# Selecting from crystals of three elements by maximum zone-centre phonon frequency without LO shift

The aim is to find, among 13 crystals of three elements, a crystal whose maximum zone-centre phonon frequency without LO shift is 316 cm⁻¹ to within 20 cm⁻¹. The maximum zone-centre phonon frequency without LO shift was computed with SevenNet-l3i5 in SevenNet 0.13.0, one candidate at a time.

Below, the candidates are listed together with their volume per atom from earlier calculations.

```
candidate              volume per atom (Å³)
Ti2VSi6 (Fmmm)                         13.7
CuGeO2 (Cmc2_1)                        12.3
MgMn2Te3 (P-3m1)                       25.2
MnCoSb (half-Heusler)                  16.5
KLiTe (P4/nmm)                         30.4
Hf3NbS8 (P-4m2)                        20.4
PtIrSi2 (P2_1/m)                       15.1
ZnBeS2 (I-42d)                         17.1
ZrPb2O4 (I4/mmm)                       16.3
TiCoIr (Imma)                          14.1
SrHfP2 (R-3m)                          22.9
CdAuSn2 (P-6m2)                        25.6
ScTaO4 (I-4m2)                         13.5
```

For crystals of three elements, earlier results indicate that the maximum zone-centre phonon frequency without LO shift is mostly lower where the volume per atom is larger. The choice of candidates follows this trend.

We started with ZnBeS2, which gives 543 cm⁻¹. This is above the target, so we turned to MgMn2Te3, whose volume per atom of 25.2 Å³ is larger. Its result is 156 cm⁻¹. The linear estimate based on the last two results is a volume per atom of about 21.9 Å³. We therefore calculated SrHfP2, whose volume per atom of 22.9 Å³ is the closest among those left, and obtained 304 cm⁻¹. The calculation for SrHfP2 gives 304 cm⁻¹, which is close enough to 316 cm⁻¹. This took three runs in all.